Finding the thickness of a film with (11-20) faces that gives NbMoN2 (P-6m2) a chosen density of states near the Fermi level

Our task is to find the thickness of a film with (11-20) faces for which the density of states near the Fermi level of NbMoN2 (P-6m2) comes to 0.409 states/eV per atom, allowing a deviation of 0.020 states/eV per atom. The calculations are done with PBEsol in VASP 6.6.1. The calculations can only be run at the following settings: 4.3, 5.8, 7.2 and 8.7 Å.

We begin at 5.8 Å and obtain 0.638 states/eV per atom. This is too high, and a single run does not tell us which way to go. So we make a second run, at 7.2 Å, which gives 0.497 states/eV per atom. We moved in the right direction but stopped short of the target. Going on to 8.7 Å gives 0.413 states/eV per atom. That is close enough to the target of 0.409 states/eV per atom, and no further runs were needed. In total the search took three runs.